Screening crystals of space group P3m1 for a specified formation energy

Among 16 crystals of space group P3m1, a crystal is sought with a formation energy of -0.488 eV/atom, within a tolerance of 0.030 eV/atom. The formation energy of each candidate is calculated in turn with PBE+D3(BJ), using GPAW 26.7.0. For each candidate, the mean nearest-neighbour distance has been determined in earlier calculations. These values are collected below.

| candidate | mean nearest-neighbour distance (Å) |
|---|---|
| VWMo2S8 | 2.388 |
| Zn3In2Te6 | 2.690 |
| ZnBeO2 | 1.726 |
| NbPt2Te4S2 | 2.605 |
| NbWTe2Se2 | 2.627 |
| Sn4TeSeS6 | 2.682 |
| Mo2Sn2SeS7 | 2.514 |
| VPbSe3S | 2.623 |
| ZrVSe3S | 2.545 |
| GaInBi2 | 2.796 |
| Ga4In4Se7S | 2.548 |
| Al3Ga5S8 | 2.340 |
| VMoTe2S2 | 2.485 |
| VMo3Se4S4 | 2.430 |
| HfTa2MoSe8 | 2.599 |
| NbBi2SbCl2 | 2.866 |

Earlier results for crystals of space group P3m1 show that those with a larger mean nearest-neighbour distance mostly have a higher formation energy, and this guides the choice of candidates.

For VWMo2S8, the first candidate, the calculation yields -1.000 eV/atom. This result is too low, so a crystal with a larger mean nearest-neighbour distance is taken next: Sn4TeSeS6, with a mean nearest-neighbour distance of 2.682 Å. It gives -0.217 eV/atom. The last two results, joined by a straight line, point to a mean nearest-neighbour distance of about 2.580 Å. This is best matched among the remaining candidates by HfTa2MoSe8 (2.599 Å), for which the value is -0.832 eV/atom. On a linear estimate, the target should be met at a mean nearest-neighbour distance near 2.645 Å. NbWTe2Se2, with a mean nearest-neighbour distance of 2.627 Å, is the nearest of the remaining crystals and gives -0.463 eV/atom. Accordingly, this is the crystal that was looked for, and no further candidates need be examined.